Question: which of 13 crystals of space group P-4m2 has a mean nearest-neighbour distance of 2.7449 Å, within 0.0300 Å? We calculate the mean nearest-neighbour distance with revPBE+D3(BJ) in CP2K 2026.2, one candidate at a time.

Known beforehand, the mean atomic mass of the candidates:

| candidate | mean atomic mass (u) |
|---|---|
| Cd2SeS | 84 |
| In2AsN | 80 |
| SiGe2C | 46 |
| Ga2SbAs | 84 |
| InAlSb2 | 96 |
| GaAlN2 | 31 |
| Al2AsN | 36 |
| GaInAs2 | 84 |
| GaInP2 | 62 |
| GaIn2Cu3Se6 | 80 |
| In2AsP | 84 |
| HgCdTe2 | 142 |
| Zn2SeS | 60 |

Earlier results on crystals of space group P-4m2 link the two properties. Where the mean atomic mass is higher, the mean nearest-neighbour distance is mostly larger as well, and this guides which candidate to try.

1. First candidate: Cd2SeS. Its mean nearest-neighbour distance comes out at 2.5650 Å.
2. Too low. So next a crystal with a higher mean atomic mass: InAlSb2, whose mean atomic mass is 96 u. It gives 2.6974 Å.
3. The value falls short. A higher mean atomic mass should help, so HgCdTe2, at 142 u. It gives 2.8180 Å.

After three runs, the search ends without a match. The rule behind the search, together with the results, puts the mean atomic mass of the wanted crystal between 96 u and 142 u, and no candidate we have not yet tried lies in that interval. The nearest result was for InAlSb2, with 2.6974 Å.